The goal is to find the biaxial strain in the (001) plane that brings the in-plane stress of PaInRu2 (Heusler) to -1.072 GPa, with a tolerance of 0.060 GPa. Each run is a PET-MAD-S 1.6 calculation in UPET. In this exercise, calculations are limited to -1.6, -0.8, +0.8 and +1.6 %.

The calculation at +1.6 % comes out at 3.176 GPa.

We move to +0.8 %, since the value so far is too high and more stretching needs more tensile stress. This run gives 1.555 GPa.

Fitting a straight line through the last two runs gives about -0.50 % for the target. The next run is therefore at -0.8 %, the nearest available setting, and gives -0.927 GPa.

We are closer now, but still short of the target. Going further to -1.6 % gives -1.204 GPa.

None of the available settings works. The results for the neighbouring settings -1.6 % and -0.8 % lie on either side of -1.072 GPa, each outside the tolerance. The best we can offer is -1.6 %, at -1.204 GPa. A straight line between the two results gives about -1.22 % for the target.